## Matching a target maximum atomic spin moment within a set of crystals that contain tellurium

Which of 9 crystals that contain tellurium has a maximum atomic spin moment of 3.75 μB, within 0.20 μB? Candidates are calculated one after another with PBE+U, run in VASP 6.6.1. The candidates and their volume per atom, taken from earlier calculations:

| candidate | structure | volume per atom (Å³) |
|---|---|---|
| Gd2Te2O | P2_1/c | 26.04 |
| Na4NiTeO6 | P-1 | 11.95 |
| Na2Mn3Te3O16 | C2 | 11.83 |
| BaGdCuTe3 | Cmcm | 32.18 |
| Sr2CrTeO6 | P-1 | 13.36 |
| Li2V3TeO8 | P6_3mc | 11.20 |
| Gd8TeS3O8 | P4/mmm | 18.49 |
| Mn2NiTeO6 | P2_1/c | 11.16 |
| Na4VTeO6 | P-1 | 12.33 |

The choice was guided by earlier results for crystals that contain tellurium: where the volume per atom is larger, the maximum atomic spin moment is mostly larger as well. Gd2Te2O is calculated first. Its maximum atomic spin moment comes out as 6.88 μB. The value lies above the target. A smaller volume per atom is therefore sought, and Sr2CrTeO6, at 13.36 Å³, gives 3.63 μB. The search is complete after two runs: Sr2CrTeO6 gives 3.63 μB.